Here it is shown how the shear strain between [1-100] and [11-20] can be found at which the mean nearest-neighbour distance of Mo2Se3S (P3m1) equals 2.4481 Å to within 0.0007 Å. Each run is a calculation with PET-OMAD-S+D3(BJ) in UPET 0.3.1. It should be kept in mind that runs are possible at 0, +1.5, +3 and +4.5 % and at no other settings.

The search is started at +3 %, where 2.4521 Å is obtained. Since the value is too high and the right direction is not yet known, a second run is made at 0 %. This gives 2.4612 Å. From the last two runs, a straight line gives about +4.3 % for the target. The closest available setting, +4.5 %, is chosen, and 2.4477 Å is found. The target is therefore met within the tolerance, and the search ends here after three runs.

For reference, every run made so far is given below, in order.

| strain (%) | mean nearest-neighbour distance (Å) |
|---|---|
| 3 | 2.4521 |
| 0 | 2.4612 |
| 4.5 | 2.4477 |